For 14 crystals that contain yttrium, the formation energy is computed candidate by candidate with PBE in GPAW until one reaches −1.6514 eV/atom within 0.1000 eV/atom. For each candidate, the volume per atom is available from earlier calculations and is given in the table below.

```
candidate  structure  volume per atom (Å³)
YHg        CsCl type                  26.0
Na2YTe2F        Cmmm                  28.9
Y2Si2O7         C2/m                  13.3
LuYIr6B4      P6/mmm                  13.5
YTaSi2O8       I-4m2                  11.3
Y2TaNbO8          C2                  12.5
YP         rock salt                  22.7
LaY             R-3m                  34.5
YGa3N4          P3m1                  13.6
YGeSbS4        I-4m2                  23.5
YTe          WC type                  29.4
YZn2Cu       Heusler                  17.4
YPbPTe        P4/mmm                  28.8
YTi3O6            R3                  11.6
```

Previous results for crystals that contain yttrium establish a tendency for the formation energy to be higher where the volume per atom is larger. The search makes use of this. The first calculation, for YTi3O6, yields −2.9616 eV/atom. The last value lies below the target. Moving to a larger volume per atom, YP (22.7 Å³) is calculated, and −1.6845 eV/atom is obtained. As this result lies within tolerance of the target value, this crystal is the one sought.